A target effective electron mass among crystals of three elements

Using SCAN in VASP, we work through 14 crystals of three elements, one at a time, in search of an effective electron mass of 0.44 mₑ within 0.03 mₑ.

Earlier calculations give the minimum direct gap of each candidate, as the following table lists.

```
candidate         structure  minimum direct gap (eV)
Li6AsP                P-6m2                    2.543
Al3InO6                  R3                    4.536
Ca3SeS2               P-6m2                    3.001
MgZrO3                 P4mm                    3.148
Al2CdS4              spinel                    3.017
TiSiO4                 Cmmm                    1.447
CsAu3Te2              P-3m1                    2.332
CaMoO4               I4_1/a                    3.747
K4ZnP2                 R-3m                    1.394
In2AsP               Pmn2_1                    0.441
AlHO2                  Pa-3                    6.525
CsPbCl3    cubic perovskite                    2.303
Na4Br3Cl              Pm-3m                    5.244
AlBiO3               I4/mcm                    2.009
```

Earlier results establish a rule that holds for crystals of three elements: the minimum direct gap and the effective electron mass mostly rise together. This rule steers the search.

For the first candidate, K4ZnP2, the calculation yields 0.29 mₑ. The value falls short of the target, so we move to AlBiO3, whose minimum direct gap of 2.009 eV is larger. It gives 0.23 mₑ. With AlBiO3, the search moves away from the target instead of toward it, so the minimum direct gap is not the only factor. We continue with Li6AsP, whose minimum direct gap is larger at 2.543 eV, because the last result is too low. This yields 0.31 mₑ. A straight line through the last two results crosses the target at a minimum direct gap near 3.411 eV. We therefore calculate MgZrO3, whose minimum direct gap of 3.148 eV is closest, and get 0.46 mₑ. The result matches the target within the tolerance, which identifies this crystal as the one sought.